A crystal with a target ionisation energy among films that contain niobium

The question is which of 15 films that contain niobium has an ionisation energy of 4.6 eV, within 0.1 eV. The ionisation energy is calculated with PBE in SIESTA, one candidate at a time. Before these calculations, the structures were relaxed with PBEsol, a different method. For each candidate, the band gap is known from previous calculations:

| candidate | crystal structure | film | band gap (eV) |
|---|---|---|---|
| Li2NbBiO6(11-20) | R-3 | 7.8 Å | 0.985 |
| LuNbO4(110) | I4_1/amd | 10.1 Å | 3.688 |
| LiNbO3(11-20) | R3c | 5.1 Å | 3.506 |
| Ba2LaNbO6(010) | C2/m | 6.1 Å | 2.751 |
| NbVO5(010) | Cm | 3.7 Å | 2.177 |
| NbP(110) | I4_1md | 8.2 Å | 0.000 |
| MgTaNbO6(100) | P-42_1m | 9.5 Å | 2.784 |
| YNbO4(100) | P2_1 | 5.1 Å | 2.778 |
| LaNbO4(010) | C2/c | 17.1 Å | 3.464 |
| NbBiTe4(100) | Pmn2_1 | 7.6 Å | 0.342 |
| LiNbS2(10-10) | P6_3/mmc | 5.8 Å | 0.223 |
| TaNbO5(010) | P2_1/m | 5.7 Å | 2.171 |
| Li2TaNbO6(010) | Amm2 | 13.1 Å | 3.318 |
| NaNbO3(10-11) | R-3 | 13.3 Å | 3.801 |
| LiNbO2(11-20) | P6_3/mmc | 7.2 Å | 0.459 |

Earlier results for films that contain niobium show that those with a larger band gap mostly have a higher ionisation energy. I used this to choose the candidates. The search begins with NbP(110), whose ionisation energy is 3.8 eV. That is too low, so the next candidate has a larger band gap: Li2NbBiO6(11-20), at 0.985 eV. It gives 6.9 eV. A linear estimate through the last two results puts the band gap at about 0.254 eV. The nearest remaining crystal, LiNbS2(10-10) at 0.223 eV, gives 4.6 eV. This is the crystal in question. The search is finished after three runs.